**Setting the biaxial strain in the (001) plane to match a wanted volume per atom for HfTiPb2O6 (Pmm2)**

We want to find the biaxial strain in the (001) plane at which HfTiPb2O6 (Pmm2) has a volume per atom of 13.55 Å³, give or take 0.01 Å³. The runs use PET-MAD-S 1.6 in UPET. Calculations are possible at -1, -0.5, 0, +0.5 and +1 %, and at no other settings.

The first run, at 0 %, gives 13.59 Å³.

Running -0.5 % next gives 13.55 Å³. This setting was chosen because the value was too high and stretching a crystal usually gives it more volume.

The run at -0.5 % gives 13.55 Å³, which is close enough to 13.55 Å³. That completes the search in two runs.